Calculations with SevenNet-0 in SevenNet 0.13.0 were run for Ti2SnPbO6 (P4/mmm) to find the pressure giving a lattice parameter c of 7.8381 Å, within 0.0060 Å. Only the settings 0, 3, 6 and 9 GPa were accessible to the calculations.

Starting at 0 GPa, the calculation returned 7.9221 Å. The next setting followed from physics: pressure usually shortens the lattice parameters. As the value was too high, we ran 6 GPa, which gave 7.8364 Å. With this result inside the tolerance, the search was complete after two runs. Interpolation between the runs placed the exact value of 7.8381 Å at about 5.88 GPa.